We want the share of S replaced by Se at which Li2GeS3 (Cc) has a density of 2.44 g/cm³, to within 0.06 g/cm³. The runs below use PBE in the unnamed code. For this question, the choice is limited to 0, 33.3, 66.7, 83.3 and 100 %, since those are the only settings at which runs are possible.

A first calculation at 66.7 % returns 3.33 g/cm³. Since the value is too high and one run says nothing about direction, we add a run at 100 %, which yields 3.67 g/cm³.

That moved away from the target. We switch to the other side and run at 0 %, which gives 2.43 g/cm³. That meets the target within the tolerance, which ends the search after three runs.